Aim: find among 12 crystals that contain gallium one whose formation energy is −0.21 eV/atom, within 0.03 eV/atom. Candidates are run one by one with LDA in CP2K. The volume per atom of each candidate is known from earlier calculations:

```
candidate    structure  volume per atom (Å³)
GaSbTe3            R3m                28.387
AlGa2InAs4       I-42m                23.482
Al3Ga5As5P3       P3m1                21.318
Al2Ga3InAs6       P3m1                23.111
Ga4Sb2AsP        P-42m                24.227
AlGa3AsN3         P3m1                13.379
GaHgSeS            R3m                22.664
ScGaInN3            Cm                13.371
Al5GaAs3P3        Pmm2                21.098
Ga3AlAs4            Cm                22.233
VGaSi2O8         I-4m2                 9.166
AlGa3P4             Cm                19.788
```

Previous results suggest that, for crystals that contain gallium, the formation energy is mostly higher where the volume per atom is larger. Candidates are picked with this in mind.

1. The first candidate is ScGaInN3, and its formation energy comes out as −0.96 eV/atom.
2. As the result is below the target, the next candidate should have a larger volume per atom. AlGa3P4, at 19.788 Å³, comes out at −0.47 eV/atom.
3. A straight line through the last two results puts the target at a volume per atom of about 23.193 Å³. Of those left, Al2Ga3InAs6 (23.111 Å³) is nearest, and it gives −0.35 eV/atom.
4. Linear estimate from the last two results: a volume per atom of about 26.988 Å³. The closest remaining candidate is GaSbTe3, at 28.387 Å³, which gives −0.14 eV/atom.
5. That is too high, so a crystal with a smaller volume per atom is next: Ga4Sb2AsP, whose volume per atom is 24.227 Å³. It gives −0.22 eV/atom.

This crystal is the one sought, and the search ends.